Target: a volume per atom of 17.487 Å³ for Cu3SeS2 (P-6m2), within 0.030 Å³. The setting varied is strain along [0001] under uniaxial stress, and each run is carried out with PBEsol in Quantum ESPRESSO. No intermediate settings are available, as runs are limited to -2.4, -1.2, 0, +1.2 and +2.4 %.

At 0 %, the initial run yields 17.166 Å³. Because stretching a crystal usually gives it more volume and the current value is too low, the workflow selects +1.2 % as the next setting. It returns 17.315 Å³. The last two runs, joined by a straight line, point to about +2.6 %. Running at the nearest available setting, +2.4 %, gives 17.485 Å³. With this value inside the tolerance, the workflow finishes.